**Finding the share of P replaced by Sb that gives GaP (wurtzite) the wanted volume per atom**

This search concerns GaP (wurtzite). We want the share of P replaced by Sb at which its volume per atom is 22.95 Å³, within 0.50 Å³. All runs use BEEF-vdW in VASP 6.6.1. Pick the setting from this list: 0, 25, 50, 87.5 and 100 %. Other values cannot be run.

We start at 87.5 %. The result is 29.26 Å³. This is too high. One run does not show which way to go. So we make a second run at 100 %. It gives 30.63 Å³. We draw a straight line through the last two results. It meets the target at about 30 %. We run at 25 %, the closest setting we have, and get 23.13 Å³. This is close enough to 22.95 Å³. We stop after three runs.